The strain along [110] under uniaxial stress at which the mean nearest-neighbour distance of KFe2As2 (I4/mmm) reaches 2.5452 Å, within 0.0006 Å, is sought by calculations with PBE in Quantum ESPRESSO. Runs are restricted to -4.5, -3, -1.5 and 0 %.

A first run is made at 0 % and gives 2.5573 Å.

Because stretching a crystal usually moves its atoms apart, and the value so far is too high, the search was moved to −1.5 %. A value of 2.5516 Å was found.

By linear estimate, the target should be reached at about −3.2 %. The next run is therefore made at −3 %, which gives 2.5483 Å.

The last two runs, joined by a straight line, point to about −4.4 %. The nearest setting that can be used is −4.5 %, where 2.5453 Å is found.

The tolerance is met, and the search is concluded after four runs.